We have 9 crystals that contain tin. We want one with a mean nearest-neighbour distance of 2.02 Å, give or take 0.04 Å. Each candidate is calculated separately with PBEsol in Quantum ESPRESSO.

Here are the candidates with their mean atomic mass. These values are known in advance.

```
candidate      structure  mean atomic mass (u)
GeSn                F222                 95.67
TiSnO4            Pmn2_1                 38.43
HfSn2O6            P-3m1                 56.88
Ba2ScSnO6          Fm-3m                 53.43
YSn3          Cu3Au type                111.26
SnNF        half-Heusler                 50.57
CsRbSnI5Br          Imm2                116.83
MgZnSnO4            Imma                 38.91
GeSnPCl              R3m                 64.44
```

Here is a useful pattern from earlier results. Among crystals that contain tin, the mean nearest-neighbour distance is mostly larger when the mean atomic mass is higher. This guides the search.

First we calculate GeSn. The result is 2.78 Å. This result is too high. So we pick a crystal with a lower mean atomic mass. We choose SnNF, whose mean atomic mass is 50.57 u. It gives 2.26 Å. The result is above what we want. We turn to TiSnO4, which has a lower mean atomic mass of 38.43 u. Its calculation gives 1.99 Å. With 1.99 Å, TiSnO4 is within the tolerance. So TiSnO4 is our result. The search needed three runs.